For SiGe (P3m1), the biaxial strain in the (0001) plane is to be found at which the density equals 3.613 g/cm³ within 0.010 g/cm³. Runs are made with r2SCAN in GPAW. The available settings are restricted to 0, +1.5, +3 and +4.5 %.

A first calculation is made at 0 %, with the result 3.898 g/cm³.
A value that is too high has been obtained up to this point. Given that stretching a crystal usually lowers its density, the next run is made at +3 %. The result is 3.707 g/cm³.
On a straight line through the last two results the target lies near +4.5 %. This is approximated by +4.5 %, which gives 3.618 g/cm³.
The result agrees with the target, 3.613 g/cm³, to within the tolerance. The search is therefore stopped.